# Finding the biaxial strain in the (001) plane that gives CoPd3Si4 (Pm) its wanted mean nearest-neighbour distance

The task: find the biaxial strain in the (001) plane that gives CoPd3Si4 (Pm) a mean nearest-neighbour distance of 2.3495 Å, within 0.0006 Å. We use PET-MAD-S 1.6 in UPET 0.3.1. The available runs use -2.4, -1.2, 0, +1.2 and +2.4 %, and nothing lies in between.

A first run at 0 % returns 2.3567 Å. At this point the value is too high. The next run uses -1.2 %, because stretching a crystal usually moves its atoms apart, and it gives 2.3542 Å.

From a straight line through the last two points, the target lies at about -3.5 %. The nearest setting, -2.4 %, gives 2.3498 Å. This lies within the tolerance, so the search stops after three runs.